### Dependence of the density of MnIr (P4/mmm) on biaxial strain in the (001) plane

At what biaxial strain in the (001) plane does the density of MnIr (P4/mmm) come to 16.472 g/cm³, within 0.050 g/cm³? Calculations with LDA in VASP answer this. The runs are restricted to -2.4, -1.2, 0, +1.2 and +2.4 %.

A first calculation at 0 % yields 16.694 g/cm³. The value so far is too high. Since stretching a crystal usually lowers its density, the next run uses +1.2 %, which gives 16.456 g/cm³. As this lies within the tolerance, no further runs are needed. The search took two runs.